A target effective electron mass among crystals of space group P4/nmm

This brief searches 13 crystals of space group P4/nmm for an effective electron mass of 0.342 mₑ within 0.010 mₑ. Candidates are calculated one by one with rVV10 in the unnamed code.

The minimum direct gap of each candidate, from earlier calculations, is listed below.

```
candidate  minimum direct gap (eV)
MgSnS2                        1.04
PbO                           1.99
SnPbF4                        3.34
CdPbPF                        0.98
SnPbCl4                       2.24
BaSnBr4                       2.62
ZnGeO2                        2.13
GeSnBr4                       1.37
SnPbBr4                       1.57
SrSnBr4                       2.63
CdSnO2                        1.38
ZnGeSn2O4                     0.99
Pb2SeS                        0.36
```

The choice is guided by earlier results for crystals of space group P4/nmm: where the minimum direct gap is larger, the effective electron mass is mostly larger too.

1. The first candidate is BaSnBr4, with an effective electron mass of 0.555 mₑ.
2. The last result is too high, so a crystal with a smaller minimum direct gap comes next: CdSnO2, at 1.38 eV. It gives 0.563 mₑ.
3. The rule of thumb fails for CdSnO2, whose result lies further from the target. The minimum direct gap is not the only factor. The search goes on. As the value is above the target, Pb2SeS is chosen next for its smaller minimum direct gap of 0.36 eV. It yields 0.136 mₑ.
4. A linear estimate from the last two results places the target near a minimum direct gap of 0.85 eV. The closest remaining candidate is CdPbPF, at 0.98 eV, which gives 0.252 mₑ.
5. The straight line through the two latest results meets the target at a minimum direct gap near 1.46 eV. The next candidate, GeSnBr4 (1.37 eV), returns 0.336 mₑ.

That matches the target of 0.342 mₑ within the tolerance, so this is the crystal looked for, found after five runs.